Picking one of the films that contain lanthanum by its density of states near the Fermi level

The search covers 8 films that contain lanthanum, looking for a density of states near the Fermi level of 1.39 states/eV per atom within 0.04 states/eV per atom. I calculated the density of states near the Fermi level for one candidate at a time, with PBE in VASP 6.6.1.

We already have the mean nearest-neighbour distance of each candidate from previous calculations. They are:

| candidate | crystal structure | film | mean nearest-neighbour distance (Å) |
|---|---|---|---|
| LaPd2Si2(100) | I4/mmm | 4.3 Å | 2.53 |
| LaNi2As2(100) | P4/nmm | 4.3 Å | 2.46 |
| LaLu(0001) | – | 11 Å, La at the surface | 3.46 |
| La2BC3(001) | – | 13 Å, B at the surface | 1.76 |
| La2InNi2(101) | P4/mbm | 6.9 Å | 2.69 |
| LaB6(110) | Pm-3m | 5.9 Å | 1.88 |
| LaBi3(111) | Cu3Au type | 5.8 Å | 3.40 |
| LaMgAlAu(110) | F-43m | 12.7 Å | 2.98 |

The choice is guided by earlier results for films that contain lanthanum: in those, a larger mean nearest-neighbour distance mostly came with a higher density of states near the Fermi level.

The first candidate is LaPd2Si2(100), and its density of states near the Fermi level comes out at 0.77 states/eV per atom. The result is below the target. I therefore moved to a crystal with a larger mean nearest-neighbour distance, namely LaBi3(111) (3.40 Å), which gives 0.90 states/eV per atom. This is less than the target, which points toward a larger mean nearest-neighbour distance. LaLu(0001), with 3.46 Å, gives 1.86 states/eV per atom. So the search ends here with no hit. It is worth seeing how that conclusion is reached. The results and the guiding rule together say the wanted crystal should have a mean nearest-neighbour distance between 3.40 Å and 3.46 Å, and when I checked the candidates we had not run yet, none of them fell between those values. The closest result was LaLu(0001)'s, at 1.86 states/eV per atom.